At which share of Au replaced by Ag does the density of Au (fcc) reach 12.83 g/cm³, within 0.40 g/cm³? Calculations with WC in SIESTA 5.4.2 can answer this. Runs were possible at a fixed set of settings only. These were 0, 25, 50, 75 and 100 %.

A first calculation at 50 % gives 15.01 g/cm³. That is too high. One run does not show which way to go, so we try 100 %. It gives 10.71 g/cm³. Draw a straight line through the last two points. It reaches the target near 75 %. At 75 %, the nearest option, the result is 12.88 g/cm³. The target is reached, and the search ends after three runs.